Which share of Ag replaced by Li gives Ag2CO3 (P2_1/m) the wanted formation energy

The aim is to find the share of Ag replaced by Li at which the formation energy of Ag2CO3 (P2_1/m) comes to -1.350 eV/atom, within 0.060 eV/atom, using PBEsol calculations in VASP. The accessible settings are limited to 0, 25, 50, 75 and 100 %, and no intermediate values can be run.

A first run at 0 % yields -0.784 eV/atom. With the first run at the end of the available range and its result too high, all remaining candidates lie on one side. 50 % is tried next and gives -1.345 eV/atom. Here the result falls within the tolerance, which concludes the search.